**Identifying a crystal with a prescribed Fermi velocity among crystals of two elements**

We searched among 11 crystals of two elements for one with a Fermi velocity of 3.974 ×10⁵ m/s, within 0.300 ×10⁵ m/s, calculating the Fermi velocity with AM05 in VASP for one candidate at a time. The crystal structures used in these calculations had been relaxed beforehand with r2SCAN.

Each candidate's mean atomic mass was known beforehand and is given in the table below.

| candidate | structure | mean atomic mass (u) |
|---|---|---|
| NbMo | Cmmm | 94.4 |
| TaNb | Cmmm | 136.9 |
| GeC | WC type | 42.3 |
| NbNi3 | I4/mmm | 67.2 |
| NaSb | rock salt | 72.4 |
| NbW | Cmmm | 138.4 |
| Cu3Ir | Cmmm | 95.7 |
| CuF | zinc blende | 41.3 |
| NaSb | zinc blende | 72.4 |
| CuAg | P3m1 | 85.7 |
| CuF | I4/mmm | 41.3 |

Earlier results for crystals of two elements show that those with a higher mean atomic mass mostly also have a higher Fermi velocity, and this trend guided the choice among the candidates. The first candidate, NbW, gives a Fermi velocity of 7.089 ×10⁵ m/s. As the value lies above the target, the search continued with Cu3Ir, which has a lower mean atomic mass of 95.7 u and gives 5.071 ×10⁵ m/s. The value exceeds the target, and we therefore selected NbMo, whose mean atomic mass of 94.4 u is lower. Its calculation gives 7.444 ×10⁵ m/s. The result for NbMo did not follow the expected trend and moved away from the target, a reminder that the mean atomic mass is not all that matters. The search went on from there. As the value lies above the target, the search continued with NbNi3, which has a lower mean atomic mass of 67.2 u and gives 4.014 ×10⁵ m/s. This crystal is therefore the one sought, and the search ended after four runs.